Using r2SCAN in VASP, we searched for the biaxial strain in the (001) plane at which the density of KLaSn2O6 (P4/mmm) equalled 6.33 g/cm³ within 0.01 g/cm³. Only 0, +1, +2 and +3 % were open to calculation, so the answer had to be chosen from among these values.

At +2 %, the first calculation gave 6.15 g/cm³. The result so far was too low. Since stretching a crystal usually lowers its density, the next run used 0 %, which gave 6.33 g/cm³. This was within the tolerance of the target, and the search ended after two runs.